Calculations with PBE in VASP were run on one candidate at a time to find which of 8 films that contain aluminium had a band gap of 0.16 eV, within 0.04 eV.

For each candidate, mean nearest-neighbour distance was available from earlier calculations and is shown here.

| candidate | crystal structure | film | mean nearest-neighbour distance (Å) |
|---|---|---|---|
| Al2Ga2InSb5(11-20) | R3m | 6.7 Å | 2.7068 |
| LaAlGe(110) | I4_1md | 6.2 Å | 2.6958 |
| Al3Ga2SbAs4(11-20) | R3m | 8.2 Å | 2.4869 |
| AlGa5P6(010) | Cm | 5.8 Å | 2.3599 |
| Sc2AlIn2N5(010) | Imm2 | 6.9 Å | 2.1992 |
| Al4In(110) | I4/mmm | 6.3 Å | 2.9043 |
| ZnAl3(111) | Cu3Au type | 7.0 Å | 2.8365 |
| AlPO4(001) | P2_1 | 4.5 Å | 1.5771 |

The choice was guided by earlier results for films that contain aluminium: in most of them, a larger mean nearest-neighbour distance came with a smaller band gap.

Starting with Al4In(110), the result was 0.00 eV. Since the last result fell short of the target, Al2Ga2InSb5(11-20) was tried next, as its mean nearest-neighbour distance of 2.7068 Å was smaller. It gave 0.16 eV. This crystal was within the tolerance of the target, and the search ended after two runs.